Calculations with LDA in SIESTA are used, one candidate at a time, to find which of 13 crystals of space group C2/m that contain nitrogen has a formation energy of -1.5412 eV/atom to within 0.0800 eV/atom.

From earlier calculations, the mean nearest-neighbour distance is available for every candidate. These values appear in the table that follows.

| candidate | mean nearest-neighbour distance (Å) |
|---|---|
| YSc2GaN4 | 2.20 |
| YAl2GaN4 | 2.04 |
| YSc2AlN4 | 2.18 |
| YSc2N3 | 2.25 |
| Al2InN3 | 2.07 |
| Mg2CdC3N6 | 1.49 |
| MgZn2C3N6 | 1.47 |
| TaNbN2 | 2.13 |
| YSc4N5 | 2.20 |
| Li2N3 | 1.61 |
| YSc2InN4 | 2.26 |
| ZrTiN2 | 2.14 |
| Sc4InN5 | 2.19 |

For crystals of space group C2/m that contain nitrogen, earlier results indicate that a larger mean nearest-neighbour distance usually comes with a lower formation energy. The search uses this as a guide. For Li2N3, the first candidate, the formation energy comes out as -0.2639 eV/atom. The result is too high, so the next candidate should have a larger mean nearest-neighbour distance: Al2InN3, at 2.07 Å, which gives -1.0831 eV/atom. Since the value is too high, a crystal with a larger mean nearest-neighbour distance is chosen next. This is YSc2N3, with 2.25 Å, and it gives -2.4492 eV/atom. A straight line through the last two results puts the target at a mean nearest-neighbour distance of about 2.13 Å. Of the candidates left, TaNbN2 comes nearest at 2.13 Å, and it gives -1.5881 eV/atom. The tolerance is satisfied, which identifies this crystal as the one the search was looking for.